Target: a minimum direct gap of 2.530 eV, within 0.090 eV, among 10 crystals that contain selenium. Candidates are computed in turn with LDA (VWN) in FLEUR. All crystal structures had been relaxed with another method, LDA, before these runs. Each candidate's mean atomic mass is known beforehand and listed below.

```
candidate           mean atomic mass (u)
MgZn2Se3 (Imm2)                    65.33
MgZn2Se3 (P3m1)                    65.33
MgSe (zinc blende)                 51.64
CaSe (rock salt)                   59.52
ZnSe (zinc blende)                 72.18
Mg3ZnSe4 (P3m1)                    56.77
CdSe (zinc blende)                 95.69
AlTlSe2 (I4/mcm)                   97.33
ZnCdTeSe (Pmm2)                    96.09
InTlSe2 (I4/mcm)                  119.29
```

The choice is guided by earlier results for crystals that contain selenium: a higher mean atomic mass has mostly come with a smaller minimum direct gap.

Starting with AlTlSe2, the calculated minimum direct gap is 0.210 eV. The result is too low. Next comes MgSe, whose mean atomic mass is lower (51.64 u). It gives 2.549 eV. This crystal is the one the search was looking for.